Locating a target density among crystals of space group P-3m1 that contain oxygen

Which of 10 crystals of space group P-3m1 that contain oxygen has a density of 10.17 g/cm³, within 0.10 g/cm³, is determined with PW91 in SIESTA, the density being calculated for one candidate at a time.

For every candidate, the mean atomic mass is already available, as listed below.

```json
[
  {"candidate": "Cs2SiSnO4", "mean atomic mass (u)": 60},
  {"candidate": "Ba3Hf2TiO9", "mean atomic mass (u)": 64},
  {"candidate": "Y2O3", "mean atomic mass (u)": 45},
  {"candidate": "P2O3", "mean atomic mass (u)": 22},
  {"candidate": "Ba3ZrHf2O9", "mean atomic mass (u)": 67},
  {"candidate": "Lu2O3", "mean atomic mass (u)": 80},
  {"candidate": "Ba3Hf2SnO9", "mean atomic mass (u)": 69},
  {"candidate": "Cs2SrSiO4", "mean atomic mass (u)": 56},
  {"candidate": "Cs2SiPbO4", "mean atomic mass (u)": 71},
  {"candidate": "La2O3", "mean atomic mass (u)": 65}
]
```

The choice is guided by earlier results for crystals of space group P-3m1 that contain oxygen, in which those with a higher mean atomic mass mostly have a higher density.

For Cs2SiSnO4, taken first, the density is found to be 5.75 g/cm³.

Too low a value is obtained, so the search moves to a higher mean atomic mass. For Lu2O3, with 80 u, the result is 10.13 g/cm³.

This crystal is therefore the one sought, and the search is ended.